At which pressure does the density of Si5SnC6 (P3m1) reach 4.34 g/cm³, within 0.01 g/cm³? We answer this with calculations using PET-MAD-S 1.6 in UPET. We can only run the calculations at the following settings: 0, 5, 10 and 15 GPa. Values in between are not available.

At 0 GPa, the first calculation gives 4.06 g/cm³.

The current result is too low. We can use what we know, namely that pressure raises the density, to pick 10 GPa as the next setting. It gives 4.25 g/cm³.

If we draw a straight line through the last two results, it hits the target at about 14.7 GPa. We run the nearest available setting, 15 GPa, and get 4.34 g/cm³.

This result is within the tolerance, and we are done after three runs.